Locating the biaxial strain in the (001) plane at which Pd2Pt2Si3Ge (Pm) reached the desired in-plane stress

The search concerned Pd2Pt2Si3Ge (Pm): at which biaxial strain in the (001) plane would its in-plane stress be -4.388 GPa, within 0.400 GPa? It was carried out with PET-OMAD-S in UPET. Only the settings -2, -1, +1 and +2 % were open to calculation.

The first run, at -1 %, gave -2.223 GPa.

The value obtained so far was too high. Since more stretching needs more tensile stress, the next run used -2 %, which gave -4.472 GPa.

It fell within the tolerance, so the search stopped at this point.